To find which of 10 crystals of three elements has an elastic constant C11 of 203 GPa within 10 GPa, calculations with PBE in VASP 6.6.1 were carried out candidate by candidate.

The candidates are listed below together with their mean nearest-neighbour distance, as determined in earlier calculations.

```json
[
  {"candidate": "Sn2TeSe (R-3m)", "mean nearest-neighbour distance (Å)": 3.10},
  {"candidate": "YAlP2 (P3m1)", "mean nearest-neighbour distance (Å)": 2.47},
  {"candidate": "CsAlS2 (Fd-3m)", "mean nearest-neighbour distance (Å)": 2.72},
  {"candidate": "Mg6TeSe5 (P3m1)", "mean nearest-neighbour distance (Å)": 2.61},
  {"candidate": "GaBP2 (R3m)", "mean nearest-neighbour distance (Å)": 2.08},
  {"candidate": "LaAsO4 (I4_1/amd)", "mean nearest-neighbour distance (Å)": 1.85},
  {"candidate": "B3PN2 (I-4m2)", "mean nearest-neighbour distance (Å)": 1.68},
  {"candidate": "AlInO3 (R3m)", "mean nearest-neighbour distance (Å)": 1.96},
  {"candidate": "Hf3PtS8 (R-3m)", "mean nearest-neighbour distance (Å)": 2.49},
  {"candidate": "ZrHfO4 (I-4m2)", "mean nearest-neighbour distance (Å)": 2.07}
]
```

Earlier results for crystals of three elements show that those with a larger mean nearest-neighbour distance mostly have a lower elastic constant C11. This relation was used to guide the choice of candidates.

A value of 331 GPa was obtained for the first candidate, ZrHfO4. This result is too high, so a candidate with a larger mean nearest-neighbour distance was taken next: YAlP2, with a mean nearest-neighbour distance of 2.47 Å. It gave 84 GPa. As the value fell short of the target, GaBP2, whose mean nearest-neighbour distance is smaller at 2.08 Å, was calculated next and gave 200 GPa. The result matches the target of 203 GPa, and the search among the crystals was ended.